**GeSn3C2 (I-4m2): setting the density by strain along [110] under uniaxial stress**

At which strain along [110] under uniaxial stress does GeSn3C2 (I-4m2) reach a density of 6.401 g/cm³, to within 0.004 g/cm³? This is settled by PET-OMAD-S calculations run in UPET 0.3.1. Available settings for the runs: -2, -1, 0, +1 and +2 %, and no others.

Starting point 0 % yields 6.423 g/cm³.
Because stretching a crystal usually lowers its density, a value that is too high means stepping toward +2 %. Result: 6.376 g/cm³.
From the last two runs, a linear estimate gives roughly +0.9 %. The closest setting that can be run is +1 %, and it yields 6.399 g/cm³.
That is within tolerance, so the search stops here.